This search looks for the biaxial strain in the (10-10) plane at which the density of ZnCdO2 (R3m) equals 6.09 g/cm³, to within 0.01 g/cm³. All runs are done with PBE in the unnamed plane-wave code. The search is limited to the settings -1.5, 0, +1.5 and +3 %, since runs are possible there and nowhere else.

The first setting is 0 %, and it gives 6.02 g/cm³. So far the result is too low. It is known that stretching a crystal usually lowers its density. This points to −1.5 % as the next setting, which gives 6.09 g/cm³. That lies within the tolerance around the target of 6.09 g/cm³. The search stops here.